# Which of the crystals that contain silver has the wanted effective hole mass

Which of 14 crystals that contain silver has an effective hole mass of 0.93 mₑ, within 0.06 mₑ? We answer this by calculating the effective hole mass with GLLB-SC in GPAW 26.7.0, one candidate after the other. We did not relax the structures with the same method: that step was done with PBEsol. We start from the band gap of the candidates, taken from earlier calculations and collected in the table below.

| candidate | structure | band gap (eV) |
|---|---|---|
| Cs2AgBiBr6 | Fm-3m | 2.31 |
| AgCl | rock salt | 2.36 |
| GaAgTe2 | I-42d | 0.82 |
| TaAgO3 | cubic perovskite | 3.49 |
| AgCNO | R3m | 3.74 |
| AgNO3 | R-3c | 3.20 |
| AgGaS2 | I-42d | 2.23 |
| CsKAgBiBr6 | F-43m | 2.28 |
| NaAgCl2 | P-3m1 | 3.46 |
| NbVAg2O6 | Fm-3m | 1.54 |
| ScAgSe2 | P-3m1 | 1.50 |
| AgHS | Pmc2_1 | 2.12 |
| CuAgO | Cmcm | 1.33 |
| AgBiS2 | R-3m | 1.28 |

Earlier results for crystals that contain silver show that those with a larger band gap mostly have a larger effective hole mass. This guides which candidate to try next.

The first candidate is NbVAg2O6, and its effective hole mass comes out as 1.82 mₑ.

Since the value is too high, we pick AgBiS2, whose band gap is smaller at 1.28 eV. The calculation gives 0.29 mₑ.

Since the value is too low, we pick ScAgSe2, whose band gap is larger at 1.50 eV. The calculation gives 0.30 mₑ.

After three runs, the workflow stops without finding a suitable crystal. The earlier results and the search rule point to a band gap between 1.50 eV and 1.54 eV. No candidate left to try lies in that interval, and the nearest value we obtained was 0.30 mₑ, for ScAgSe2.